The aim here is to find the strain along [001] under uniaxial stress for which ZnIn2O4 (spinel) has a uniaxial stress of 1.4 GPa, within 0.3 GPa, using PBE calculations in VASP 6.6.1. Runs are limited to -2.4, -1.2, +1.2 and +2.4 %, and no intermediate settings are available.

We begin at -1.2 %, which gives -1.4 GPa.

So far the value is too low. It is known that more stretching needs more tensile stress. The search therefore moves to +1.2 %, which gives 1.5 GPa. The target value is thus reached within the tolerance, and the search ends at this point.